### Searching crystals that contain niobium for a target band gap

Using r2SCANh in VASP 6.6.1, we calculate the band gap of 15 crystals that contain niobium one at a time until one lies within 0.10 eV of 2.94 eV. The crystal structures were relaxed with PBE before these calculations.

The mean atomic mass of every candidate is already known and is listed below.

```json
[
  {"candidate": "Li4NbBi2SbO12 (Imm2)", "mean atomic mass (u)": 42.6},
  {"candidate": "Li2NbCo3O8 (R-3m)", "mean atomic mass (u)": 29.4},
  {"candidate": "SrNbCrSnO6 (F-43m)", "mean atomic mass (u)": 44.7},
  {"candidate": "NbAsO5 (P4/nmm)", "mean atomic mass (u)": 35.4},
  {"candidate": "NbBiO5 (Cc)", "mean atomic mass (u)": 54.6},
  {"candidate": "LiNbO3 (R3c)", "mean atomic mass (u)": 29.6},
  {"candidate": "Li2TaNbO6 (R3)", "mean atomic mass (u)": 38.4},
  {"candidate": "SrNbCrPbO6 (F-43m)", "mean atomic mass (u)": 53.6},
  {"candidate": "Na2TaNbO6 (R3)", "mean atomic mass (u)": 41.6},
  {"candidate": "NbAsO5 (Cc)", "mean atomic mass (u)": 35.4},
  {"candidate": "Li2NbBiO6 (Amm2)", "mean atomic mass (u)": 41.2},
  {"candidate": "NbSbO5 (Cc)", "mean atomic mass (u)": 42.1},
  {"candidate": "TaNb2AsP2 (Cm)", "mean atomic mass (u)": 83.9},
  {"candidate": "NaNbO3 (R-3)", "mean atomic mass (u)": 32.8},
  {"candidate": "TaNbAs2O10 (P4mm)", "mean atomic mass (u)": 41.7}
]
```

Among crystals that contain niobium, a higher mean atomic mass has mostly gone with a smaller band gap in earlier results. The search uses this to choose candidates.

First we calculate NbAsO5 (P4/nmm): the band gap is 4.63 eV. Since the value is above the target, the next choice is SrNbCrPbO6, whose mean atomic mass is higher at 53.6 u. The result is 2.85 eV. The search ends with this crystal, which meets the target after two runs.